Using PBE in the unnamed plane-wave code, I searched for the strain along [11-20] under uniaxial stress at which the electronic permittivity of GaN (wurtzite) equals 6.033, within a tolerance of 0.008. The calculations can only be carried out at -1.2, 0, +1.2 and +2.4 %, so the answer is limited to these settings.

A first run at -1.2 % gave a value of 5.985. +1.2 % was tried next, because the first run, made at the end of the range of settings, gave a value that was too low and left candidates on one side only. It gave 6.056. A linear estimate from the last two runs places the target at about +0.4 %. I ran the nearest available setting, 0 %, and obtained 6.016. No setting meets the requirement. The target of 6.033 lies between the results for 0 % and +1.2 %, which are neighbouring settings, but neither result is within the tolerance. The closer of the two is 0 %, with 6.016. A straight line between the two results reaches 6.033 at about +0.5 %.